Screening crystals that contain niobium by mean nearest-neighbour distance

Which of these 13 crystals that contain niobium reaches a mean nearest-neighbour distance of 2.726 Å, within 0.030 Å? We find out by running MACE-MPA-0 in MACE on one candidate after another. Here are the candidates with their known mean atomic mass:

```
candidate,structure,mean atomic mass (u)
NbMo2,Fmmm,94.9
Nb3Pd4WSi4,Pm,83.4
ScNbAlGaSb2,Cm,79.7
ScNbNi2,Pm,63.8
Ti3NbO8,P6_3mc,30.4
Li2TaNbO6,C2/c,38.4
NaNb2AgO6,R3,41.3
HfNbGe2O8,I-4,45.4
NbPt2,Immm,161.0
Nb3Ni8,C2/m,68.0
Nb2CO,R-3m,53.5
HfNbNO3,P2_1,55.6
BaCaNb2O6,P4/mmm,45.9
```

We can use a trend from earlier results. For crystals that contain niobium, the mean nearest-neighbour distance is mostly larger where the mean atomic mass is higher.

Starting with Nb2CO, we get 2.213 Å.

Too low, so we move to a higher mean atomic mass and try Nb3Pd4WSi4 (83.4 u), which gives 2.478 Å.

That is too low, so next we take a crystal with a higher mean atomic mass: NbMo2, whose mean atomic mass is 94.9 u. It gives 2.719 Å.

So this is the crystal we wanted, and the search ends here.